The task is to find the strain along [001] under uniaxial stress that brings the minimum direct gap of GeSe (Pnma) to 0.76 eV. A deviation of up to 0.01 eV is accepted. We use rev-vdW-DF2 in Quantum ESPRESSO. The calculations can be done at -1.5, -0.75, 0, +0.75 and +1.5 % only.

We start at 0 %. The result is 0.83 eV. The value is too high. A single run gives no direction, so we try -1.5 %. The result is 0.76 eV. The value falls within the tolerance. The search took two runs in all.